**Finding the thickness of a film with (11-20) faces that gives MgZnSe2 (R3m) the wanted band gap**

The question here is which thickness of a film with (11-20) faces gives MgZnSe2 (R3m) a band gap of 2.017 eV, within 0.010 eV, and we settled it with LDA calculations in CP2K 2026.2. Before the calculations, the structures were relaxed with a different method, PBEsol. Calculations are available only at 6.1, 8.2, 10.2 and 12.2 Å, so the answer is limited to these settings.

The first run, at 12.2 Å, gives 1.948 eV. With the first run at an extreme setting giving too low a value, there was only one way to go, and 8.2 Å was run next, giving 2.150 eV.

With the target between the values at 8.2 Å and 12.2 Å, we tried 10.2 Å, between the two, which yields 2.012 eV. This lies within the tolerance around the target of 2.017 eV, so the search ends after three runs.